Target: a lattice parameter c of 22.789 Å for W3Mo5N8 (P-3m1), within 0.009 Å. I vary the pressure and calculate with vdW-DF-C09, using SIESTA. I can only run the calculation at 0, 3, 6 and 12 GPa.

The first run, at 0 GPa, gives 22.839 Å. So far the result is too high. I know that pressure usually shortens the lattice parameters. That points to 3 GPa, and there I got 22.788 Å. This result is within the tolerance, so no further runs are needed.